For ZrTi2 (P6/mmm), the density of states near the Fermi level depends on thickness of a film with (10-10) faces. Which value gives 1.73 states/eV per atom, within 0.06 states/eV per atom? PBE calculations in CP2K decide. For this search, the available settings are 4, 8.1, 12.1 and 16.1 Å. Values in between cannot be calculated.

Run one is at 4 Å. It yields 2.62 states/eV per atom.

The first run used the setting at one end of the range. Its result was too high. Only settings on one side remain, so 8.1 Å comes next. It gives 1.77 states/eV per atom.

That is close enough to 1.73 states/eV per atom. The search stops after two runs.